Among 10 crystals of space group Imm2, we look for one whose maximum zone-centre phonon frequency without LO shift comes to 396.8 cm⁻¹ within 20.0 cm⁻¹, calculating the maximum zone-centre phonon frequency without LO shift with rev-vdW-DF2 in CP2K for one candidate after another. As a starting point, the following table lists the volume per atom for each candidate, as known from earlier calculations.

```
candidate,volume per atom (Å³)
Al3SbAsP,24.611
B3AsP2,12.432
In3SbAsP,30.735
WMo3Te8,26.521
CsRbPdIBr5,33.979
W3MoTe8,26.542
B3As2P,13.200
Ga2InSb3,32.173
TaNbP2,15.939
Al3SbAs2,25.597
```

Earlier results for crystals of space group Imm2 show that those with a larger volume per atom mostly have a lower maximum zone-centre phonon frequency without LO shift. This guides the choice among the candidates. Taking Ga2InSb3 as the first candidate, we obtain a maximum zone-centre phonon frequency without LO shift of 201.2 cm⁻¹. The value is below the target, and the next candidate is therefore Al3SbAsP, whose volume per atom of 24.611 Å³ is smaller. Its result is 397.4 cm⁻¹. The search is complete with Al3SbAsP, whose value of 397.4 cm⁻¹ is close enough to 396.8 cm⁻¹.